The target is a mean nearest-neighbour distance of 1.967 Å for MgGeO3 (R32), within 0.001 Å. The setting to vary is pressure. Each run uses PBE in CP2K. The settings at which a calculation may be performed are restricted to 0, 2, 4 and 8 GPa.

The search begins at 8 GPa. There the value is 1.941 Å. So far the result was too low. It is known that pressure usually brings the atoms closer together. That pointed to 4 GPa as the next setting. The run gave 1.953 Å. The last two runs give a straight line. That line hits the target at roughly -0.7 GPa. So the next run is at 0 GPa. It yields 1.967 Å. The target is met within the tolerance. That ends the search after three runs.